Among 12 crystals of space group P2_1/m, we are looking for a minimum optical phonon frequency of 65 cm⁻¹, within 3 cm⁻¹, calculating one candidate after another with PET-OMat-S in UPET 0.3.1.

Earlier calculations already give the bulk modulus of each candidate, listed below.

```
candidate  bulk modulus (GPa)
NiPdSn2                  87.8
HfNiSiGe                127.8
AgMo                    144.4
ZrHfNiP                 156.0
ZrTaSi2                 167.4
MgSb2                    33.3
PdRuSi2                 168.9
Ni3Si2Ge                156.8
HfTaNbN3                275.5
PdPtSi2                 157.1
YSc2N3                  173.7
CoPdB2                  230.0
```

Among crystals of space group P2_1/m, a higher bulk modulus has mostly gone with a higher minimum optical phonon frequency in earlier results, so that is our guide here.

We began with MgSb2, whose minimum optical phonon frequency comes out at 45 cm⁻¹. That is too low, so we moved to a crystal with a higher bulk modulus: NiPdSn2, at 87.8 GPa. It gives 66 cm⁻¹. That matches the target of 65 cm⁻¹, so this crystal is our answer and the search is done.